To find the biaxial strain in its plane that gives SiGeSn2Se8 (single layer) an ionisation energy of 6.286 eV (within 0.020 eV), I ran VASP 6.6.1 with r2SCAN+rVV10 at several settings. Before these runs, the structures were relaxed with a different method, PBE. We can only run it at 0, +1.2, +2.4 and +4.8 %.

At 0 %, the result was 6.068 eV. The first run used a setting at one end of the range, and its value was too low. So only settings on one side are left. Next I tried +2.4 %. It gives 6.291 eV. This lies within the tolerance of the target. The search took two runs. Between the runs, an interpolation puts exactly 6.286 eV near +2.35 %.